Which strain along [010] under uniaxial stress gives Sc2In2P3F3 (C2) a transverse strain of 0.73 %, within 0.10 %? We find out by calculation with PET-MAD-S 1.6 in UPET 0.3.1. Only the settings -3, -1.5, +1.5 and +3 % are open to us.

The search starts at −3 %, which gives 1.50 %.

At this point the value is too high. A known fact helps here: a crystal that is stretched in one direction usually shrinks across it. It points the search toward −1.5 %. The value for −1.5 % is 0.77 %.

The target was 0.73 %. This result lies within the tolerance, so we stop after two runs.